### Finding the pressure that gives InNi2 (P6_3/mmc) a chosen lattice parameter a

At which pressure does the lattice parameter a of InNi2 (P6_3/mmc) equal 4.275 Å, within 0.003 Å? Calculations with PBE in GPAW settle it. Settings are fixed in advance. They are 0, 2, 4 and 6 GPa, and runs are possible at these only.

A first calculation at 2 GPa gives 4.291 Å.

So far the result is too high. Since pressure usually shortens the lattice parameters, the search moves to 4 GPa. That run gives 4.274 Å. This lies within the tolerance. The search took two runs.